Locating the biaxial strain in the (0001) plane that yields a desired volume per atom for LiAsO3 (R-3)

For LiAsO3 (R-3), we vary the biaxial strain in the (0001) plane until the volume per atom matches 9.500 Å³ to within 0.030 Å³, calculated with PBEsol in VASP 6.6.1. Runs can be carried out only at -1.6, -0.8, 0, +0.8 and +1.6 %, with no intermediate settings.

Starting from 0 %, the calculation gives 9.643 Å³. -1.6 % is chosen next because the value is too high and stretching a crystal usually gives it more volume. This run gives 9.381 Å³. Linear estimation from the two latest runs gives about -0.87 %. The nearest available setting is -0.8 %, which returns 9.511 Å³. The search is complete after three runs, since this value matches the target within the tolerance.